## Search among crystals of space group Pmm2 for a target mean nearest-neighbour distance

The task is to find which of 12 crystals of space group Pmm2 has a mean nearest-neighbour distance of 2.11 Å, to within 0.03 Å. The mean nearest-neighbour distance is calculated for one candidate at a time with SevenNet-0 in SevenNet 0.13.0.

Known values of mean atomic mass for the candidates are as follows.

```
candidate	mean atomic mass (u)
CoCuAuPt	128.6
CaHf2PbO6	70.0
TaNb3Co12	72.9
Co2Ni2PdPt3	115.9
La2WMoN6	64.2
KLiTa2O6	50.4
AlGaSbAs	73.3
HfWO5	63.2
CrFePdPt	102.3
Ba2ZrTiO6	51.0
Ca2TiNbO6	31.7
Mn2NiCuBiSb	93.8
```

In crystals of space group Pmm2, earlier calculations show the mean nearest-neighbour distance tending to be larger when the mean atomic mass is higher. Candidates are chosen with this in mind. La2WMoN6 was calculated first and gives 2.01 Å. The value falls short of the target. We therefore moved to AlGaSbAs, whose mean atomic mass is higher at 73.3 u, and obtained 2.55 Å. Since the value is too high, the search moves to a lower mean atomic mass and takes CaHf2PbO6 (70.0 u), which yields 2.10 Å. The result lies within tolerance of the target of 2.11 Å, so the search closes with this crystal.